The aim is to find the pressure at which the elastic constant C33 of BaTiO3 (R3m) reaches 299.44 GPa, within 9.00 GPa. Calculations with PBEsol in VASP answer this. Each calculation must use one of the settings 0, 4, 8 and 16 GPa. Settings outside this list are not available.

The first run, at 0 GPa, gives 253.05 GPa. The first run was made at an extreme setting. Its result was too low. This left only the settings on one side as candidates. The next choice was 4 GPa, which gave 304.29 GPa. This result lies within the tolerance, so the search ends here. An interpolation between the runs places the exact value of 299.44 GPa at about 3.62 GPa.